Calculations with rVV10 in the unnamed code are used to find out which pressure brings the mean nearest-neighbour distance of SnSO4 (Pnma) to 1.6601 Å, to within 0.0006 Å. Only a fixed set of settings is available for the runs, namely 0, 3, 6 and 9 GPa.

A first run is made at 6 GPa, and it gives 1.6573 Å.

The result lies below the target, but with only one run it is not clear which way to move. A second run at 0 GPa gives 1.6467 Å.

The result is further from the target than before. The next run is therefore at 9 GPa, on the other side, and gives 1.6597 Å.

The result is within the tolerance, so the search is complete after three runs.